The task is to find the biaxial strain in the (001) plane at which Sc5In2N7 (C2/m) has a volume per atom of 11.2 Å³, within 0.1 Å³. The calculations are carried out with PBEsol in VASP 6.6.1. Calculations can only be run at the following settings: -2.25, -1.5, -0.75 and 0 %.

The first run, at -0.75 %, gives 11.5 Å³. The current value is too high, and stretching a crystal usually gives it more volume. This points towards -2.25 %, where the result is 11.2 Å³. This is within the tolerance, so the search stops here.